We search 11 crystals of space group P-3m1 that contain tin for a maximum zone-centre phonon frequency without LO shift of 195 cm⁻¹, allowing 20 cm⁻¹. One candidate at a time is calculated with SevenNet-l3i5 in SevenNet. Before the search, the bulk modulus of each candidate is known from previous calculations, as listed below.

```
candidate	bulk modulus (GPa)
NiCu2PdSn4	84.9
CdSn2S3	61.6
Al2SnPbO6	126.9
Ge2SnTeSe2	50.9
Ni5CuSn6	108.2
Ti2SnPb3O9	121.1
CuPd5Sn6	90.3
CoCu3Sn4	91.0
Ba3TiSn2O9	147.3
Sn3Te2S	44.1
Cu2SiSnO4	143.4
```

For crystals of space group P-3m1 that contain tin, earlier results link bulk modulus and maximum zone-centre phonon frequency without LO shift: where the bulk modulus is higher, the maximum zone-centre phonon frequency without LO shift is mostly higher. This trend guides the choice.

We start with Ti2SnPb3O9 and obtain 769 cm⁻¹. The value exceeds the target. A crystal with a lower bulk modulus is next, Ge2SnTeSe2 with 50.9 GPa, and it gives 180 cm⁻¹. This crystal is the one sought, and the search ends.